Calculations with VASP 6.6.1, using HSEsol, are employed to determine the shear strain between [110] and [001] at which the minimum direct gap of YSc2InN4 (I4/mmm) equals 1.669 eV to within 0.009 eV. The geometries used here are those obtained from an earlier relaxation with r2SCAN. Calculations are, however, available only at 0, +2.25, +4.5 and +6.75 %, so the answer must be drawn from these settings alone.

The first run, at 0 %, gives 1.707 eV. At the extreme setting tried first, the value came out too high. This leaves only the settings on one side of it, and of these +4.5 % is the next to be tried, yielding 1.602 eV. A linear estimate from the last two points places the target near +1.6 %, so the next run is at +2.25 %, the closest setting available. It gives 1.669 eV. The target of 1.669 eV is reached at +2.25 %, with a value of 1.669 eV, after three runs.